We look for the strain along [001] under uniaxial stress that brings the minimum direct gap of PbTiO3 (P4mm) to 3.760 eV, with a tolerance of 0.010 eV. The calculations use G0W0@PBE as implemented in VASP 6.6.1. Before these calculations, all structures were relaxed with PBEsol. Runs are only possible at the following settings: -1.5, -0.75, 0, +0.75 and +1.5 %.

Our first run is at +0.75 % and gives 3.922 eV. The value is above the target. One run alone cannot tell us the direction, so we try 0 % next and obtain 3.888 eV. The step helped, though not enough. Continuing to -0.75 % gives 3.851 eV. Going the right way, but not yet far enough, we take the next run at -1.5 % and obtain 3.758 eV. This meets the tolerance, and the search ends here, having taken four runs in total.